# How to find the biaxial strain in the (0001) plane that gives Sn3Se2S4 (P3m1) a wanted band gap

Using PBE+D3(BJ) in VASP, we calculate the band gap of Sn3Se2S4 (P3m1) at several settings of the biaxial strain in the (0001) plane, looking for the one that gives 0.461 eV within 0.020 eV. Runs are available at 0, +1.2, +2.4 and +3.6 % and at no other settings.

The first run, at 0 %, gives 0.801 eV. The value from the first run, made at the end of the range, is too high. The remaining settings all lie on one side, so +1.2 % comes next. It yields 0.791 eV. Since the last step helped but fell short, the next run is at +2.4 %, further along. It gives 0.670 eV. A straight line through the last two runs reaches the target at about +4.5 %. The nearest available setting is +3.6 %, which gives 0.469 eV. We are now close enough to the target of 0.461 eV, and the search is complete after four runs.